## Target volume per atom for GaInSbAs (R3m): search over the strain along [11-20] under uniaxial stress

Sought is the strain along [11-20] under uniaxial stress at which GaInSbAs (R3m) has a volume per atom of 27.812 Å³ (within 0.010 Å³). Calculations with LDA in CP2K are used for this. Runs can be performed at the following settings only: -0.75, 0, +0.75 and +1.5 %.

At 0 %, a value of 27.719 Å³ is found in the first run.
Because stretching a crystal usually gives it more volume, a value that is too low indicates on which side the next setting should lie. The setting +0.75 % was taken and yielded 27.809 Å³.
With this, the target of 27.812 Å³ is met within the tolerance, and the search is ended.